# Pressure as a means of setting the volume per atom of Sr2CrFeSe6 (Fm-3m)

At which pressure does the volume per atom of Sr2CrFeSe6 (Fm-3m) reach 22.94 Å³, within 0.20 Å³? Calculations with MACE-MPA-0 in MACE 0.3.16 are used to answer this. Calculations are available at 0, 2, 4 and 8 GPa and at no other settings.

We begin at 0 GPa, where the calculation yields 24.07 Å³. The value so far is too high. Since pressure lowers the volume per atom, the next setting is 4 GPa, which gives 22.15 Å³. Drawing a straight line through the two latest points, one expects the target at roughly 2.4 GPa. At 2 GPa, the nearest setting available, the calculation gives 23.01 Å³. With 23.01 Å³ at 2 GPa, the target of 22.94 Å³ is reached within the tolerance. The search took three runs.